# Finding the pressure at which CuAg2Sn (P-6m2) reaches a given volume per atom

Consider CuAg2Sn (P-6m2). Calculations with PET-MAD-S 1.6 in UPET 0.3.1 are used to find the pressure at which its volume per atom equals 17.21 Å³, to within 0.09 Å³. Runs are available only at 0, 4, 8 and 12 GPa, and no intermediate settings may be used.

Starting at 12 GPa, we find 16.19 Å³. At this stage the value is too low. It is known that pressure lowers the volume per atom, and so the setting 4 GPa should bring the value closer to the target. The run gives 17.27 Å³.

This falls within the tolerance, and with it the search ends after two runs in all. By interpolation between the runs, the exact target of 17.21 Å³ corresponds to about 4.44 GPa.